I wanted one of 10 crystals that contain sulfur with a density of 5.73 g/cm³, within 0.07 g/cm³. The candidates were calculated one by one with revPBE+D3(BJ) in GPAW 26.7.0. These are the candidates, along with their mean atomic mass, which is already known:

```
candidate    structure  mean atomic mass (u)
Zn2TeS           P-4m2                    73
Be4SeS3          P-43m                    26
KLuS2             R-3m                    70
In4SeS3           P3m1                    79
ZnS        zinc blende                    49
BeHgS2           P-4m2                    68
BiSBr             Pnma                   107
MgHgS2           P-4m2                    72
RbLuS2            R-3m                    81
CsLuS2            R-3m                    93
```

The earlier results for crystals that contain sulfur point to a trend: a higher mean atomic mass mostly goes along with a higher density. That's what guides the choice here. I started with RbLuS2, which gives 5.29 g/cm³. Since the result is below the target, I picked a crystal with a higher mean atomic mass, CsLuS2 with 93 u, and got 5.69 g/cm³. It's within the tolerance, so this is the one. Total: two runs.